Calculations with PBEsol in VASP were run to find the biaxial strain in the (0001) plane that brings the minimum direct gap of CdAs2O6 (P-31m) to 2.70 eV, within 0.02 eV. Calculations can only be run at -1.5, -0.75, 0 and +0.75 %.

The first run, at 0 %, gives 2.48 eV. With the value below the target and only one run so far, a second run at -1.5 % is needed. It yields 2.70 eV. This lies within the tolerance, and the search ends here.